Among 11 crystals that contain germanium, we look for one whose elastic constant C44 comes to 20.3 GPa, allowing 4.0 GPa either way. We calculate the elastic constant C44 with PET-MAD-S 1.6 in UPET 0.3.1, one crystal at a time.

Before we begin, it helps to look at the mean nearest-neighbour distance of each candidate. The values come from earlier calculations and are shown below.

```
candidate   structure  mean nearest-neighbour distance (Å)
GeSnS2         P4/mmm                               2.8187
TiTaGe2          P4mm                               2.6128
HfAgGe         I4/mmm                               2.7065
Si14GePb        P-42m                               2.3864
Ge2SnN4           R3m                               1.9786
Si4Ge5C           R3m                               2.2685
Mo2Si3Ge         P4mm                               2.5765
SiGe4Pb3        P-43m                               2.5657
Ge2SnN4         I-42d                               1.8767
Al4GeSb2Se      I-42m                               2.5230
Si5Ge6Sn         P3m1                               2.4239
```

When we choose among the candidates, a pattern from earlier results helps. In crystals that contain germanium, those with a larger mean nearest-neighbour distance mostly have a lower elastic constant C44.

1. Our first choice is Si4Ge5C, and the calculation gives 49.4 GPa.
2. The result is above the target. Moving to a larger mean nearest-neighbour distance leads to Si5Ge6Sn, whose mean nearest-neighbour distance is 2.4239 Å. The calculation gives 36.7 GPa.
3. From a straight line through the two most recent results, we aim for a mean nearest-neighbour distance of about 2.6246 Å. The nearest candidate left is TiTaGe2, at 2.6128 Å, and the calculation gives 22.7 GPa.

That is within the tolerance, which means we have found the crystal we wanted.